The question is at which pressure the volume per atom of ZrTiSiGe (Pm) reaches 15.767 Å³, within 0.090 Å³. Calculations with PBEsol in the unnamed plane-wave code provide the answer. Calculations are available only at 0, 4, 8 and 12 GPa, so the search is confined to these settings.

The search begins at 8 GPa, where the value is 15.500 Å³. Because pressure lowers the volume per atom, a result that is too low points to the side of the range where 0 GPa lies, and the run at that setting gave 16.438 Å³. From the last two runs, a linear estimate puts the target at roughly 5.7 GPa. The closest setting that can be used is 4 GPa, where the value is 15.933 Å³. The neighbouring settings 4 GPa and 8 GPa enclose the target of 15.767 Å³, yet both results miss it by more than the tolerance. The best available choice is therefore 4 GPa, which gives 15.933 Å³. A straight line between the two results meets the target near 5.5 GPa.

The following table gathers all of the runs described above, arranged in the order in which they were made.

```
pressure (GPa)  volume per atom (Å³)
8                             15.500
0                             16.438
4                             15.933
```